## Picking out one of the crystals of 5 elements by its net spin moment per atom

We search 11 crystals of 5 elements for a net spin moment per atom of 0.502 μB, within 0.020 μB, calculating one candidate at a time with PBEsol in Quantum ESPRESSO.

The next table collects the density of states near the Fermi level for each candidate, as found in earlier calculations.

<table>
<tr><th>candidate</th><th>DOS within 0.2 eV of the Fermi level (states/eV per atom)</th></tr>
<tr><td>SrLaTiFeO6 (F-43m)</td><td>0.388</td></tr>
<tr><td>Al5CoCuPt2Ir (Pm)</td><td>0.337</td></tr>
<tr><td>KLaTaFeO6 (F-43m)</td><td>0.177</td></tr>
<tr><td>Al5CoNi2CuIr (Pm)</td><td>0.374</td></tr>
<tr><td>Ti2V2Mn2FeCo (P4mm)</td><td>0.620</td></tr>
<tr><td>BaYCrCuO5 (P4mm)</td><td>0.297</td></tr>
<tr><td>HfTiNbVN4 (P2/m)</td><td>0.470</td></tr>
<tr><td>BaYMnCuO5 (P4mm)</td><td>0.227</td></tr>
<tr><td>KLaHfRuO6 (F-43m)</td><td>0.261</td></tr>
<tr><td>SrCaScIrO6 (F-43m)</td><td>0.542</td></tr>
<tr><td>BaYFeCuO5 (P4mm)</td><td>0.225</td></tr>
</table>

Earlier results for crystals of 5 elements show that those with a higher density of states near the Fermi level mostly have a smaller net spin moment per atom. We use this to guide the choice.

First we calculate KLaHfRuO6, which gives a net spin moment per atom of 0.200 μB.

We need a higher value, so we choose BaYFeCuO5, with a lower density of states near the Fermi level of 0.225 states/eV per atom. Its result is 0.493 μB.

That value matches the target, 0.502 μB, and the search ends after two runs.